Using the pressure to bring the lattice parameter c of WMoO6 (P4/mmm) to a wanted value

The task in this exercise is to find the pressure that brings the lattice parameter c of WMoO6 (P4/mmm) to 7.554 Å, to within 0.008 Å, using vdW-DF-cx as implemented in SIESTA. Calculations are available only at the following settings: 0, 4, 8 and 16 GPa.

A first calculation at 0 GPa returns 7.632 Å. So far the result is too high. We know that pressure usually shortens the lattice parameters. Following that, the next run uses 4 GPa and yields 7.591 Å. Drawing a straight line through the last two points gives an estimate of about 7.6 GPa. We run the nearest setting, 8 GPa, and get 7.551 Å. We have reached the target of 7.554 Å within the tolerance, so we stop.